Using PBEsol in VASP 6.6.1, we look for the strain along [111] under uniaxial stress that brings the minimum direct gap of BeSe (zinc blende) to 4.13 eV, within 0.01 eV. Now, runs can be done at -3.6, -2.4, -1.2 and 0 %, but not at any other setting.

We start at 0 %, which gives 4.26 eV.

The first run lay at the limit of the available settings, and its value is too high. Of the settings left, -2.4 % is taken next. The result is 4.13 eV. So we have hit the target of 4.13 eV within the tolerance, and it took two runs in total.